The task was to set the biaxial strain in the (0001) plane so that ZnCdSeS (P3m1) had an in-plane stress of 0.48 GPa, within 0.10 GPa. Calculations with PET-OMat-S in UPET 0.3.1 answered it. We could run the calculations at -1, -0.5, +0.5 and +1 % and at no other settings.

The search began at -0.5 %, which gave -0.50 GPa.

More stretching needs more tensile stress. The value so far was too low, so this fixed the side to search. We ran +1 % and obtained 0.93 GPa.

We drew a straight line through the last two results. It hit the target near +0.53 %. We ran the closest setting, +0.5 %, and got 0.47 GPa.

The target was 0.48 GPa, and this result fell within the tolerance. The search ended.